We search for the biaxial strain in the (0001) plane that brings the density of ScZnAlO4 (R3m) to 4.465 g/cm³ ± 0.009 g/cm³, using rigid-ion Morse in LAMMPS. The accessible settings are limited to -2, -1, 0, +1 and +2 %.

Starting from 0 % gives 4.483 g/cm³. The value so far is too high. Since stretching a crystal usually lowers its density, the next run uses +2 %, which gives 4.398 g/cm³. The results at 0 % and +2 % bracket the target. A run at +1 %, in between, yields 4.440 g/cm³. Between the neighbouring settings 0 % and +1 %, the result crosses 4.465 g/cm³, but neither setting lands within the tolerance. The nearest result is 4.483 g/cm³, at 0 %. Interpolating linearly between the two gives about +0.4 % for the target.